To locate the share of Sb replaced by Bi that brings the mean nearest-neighbour distance of Cs5Sr2Sb3 (I4/mmm) to 3.830 Å (tolerance 0.003 Å), we carried out a series of PBE calculations with VASP 6.6.1. Calculations are available only at the following settings: 0, 33.3, 66.7 and 100 %.

The first setting, 66.7 %, gives a value of 3.804 Å. This lies below the target. A second run at 33.3 %, needed to determine the direction of change, yields 3.783 Å. The last step went in the wrong direction, so the next run was made on the other side, at 100 %. It gives 3.832 Å. This agrees with the target of 3.830 Å within the tolerance, and the search ends after three runs.